We sought the biaxial strain in the (001) plane at which the mean nearest-neighbour distance of Mn2Fe2CoNi3 (P4mm) reaches 2.4022 Å, within 0.0050 Å. The mean nearest-neighbour distance was calculated with PBEsol in VASP. Only -1.5, 0, +1.5 and +3 % are available as settings for the runs.

The first run, at -1.5 %, gives 2.3931 Å. The current result is too low. Because stretching a crystal usually moves its atoms apart, the search moved to 0 %, which gave 2.4186 Å. No setting met the tolerance. The target of 2.4022 Å lies between the results for -1.5 % and 0 %, which are neighbouring settings, but neither result is close enough. The closest is -1.5 %, with 2.3931 Å. A straight line between the two results reaches the target at about -1.0 %.